# Finding the biaxial strain in the (010) plane that gives BaBiO3 (C2/m) the mean nearest-neighbour distance I want

The question is at which biaxial strain in the (010) plane the mean nearest-neighbour distance of BaBiO3 (C2/m) reaches 2.302 Å, within 0.003 Å, and MACE-MPA-0 calculations in MACE 0.3.16 are used to find it. Only -2.4, -1.2, 0, +1.2 and +2.4 % are available as settings for the runs.

A first calculation at +2.4 % comes out at 2.324 Å. The value so far is too high, and since stretching a crystal usually moves its atoms apart, the next setting to try is 0 %, which gives 2.300 Å. The run at 0 % gives 2.300 Å, which satisfies the target, and the search ends after two runs.